Thickness of a film with (010) faces required for a target minimum direct gap in Cd4SeS3 (Cm)

This entry documents a search for the thickness of a film with (010) faces at which Cd4SeS3 (Cm) attains a minimum direct gap of 1.93 eV (tolerance 0.03 eV), using PBE in VASP 6.6.1. Calculations are available only at the following settings: 4.2, 6.4, 8.5 and 10.6 Å.

Starting at 8.5 Å, the value obtained is 1.76 eV. As the result falls short of the target and its dependence is not yet known, a further run is made at 10.6 Å. It gives 1.62 eV. The last step went the wrong way. A run on the other side, at 4.2 Å, gives 2.30 eV. Since the target falls between the values at 4.2 Å and 8.5 Å, 6.4 Å is chosen next, yielding 1.93 eV. The result is close enough to 1.93 eV, so no further runs are needed. The search took four runs.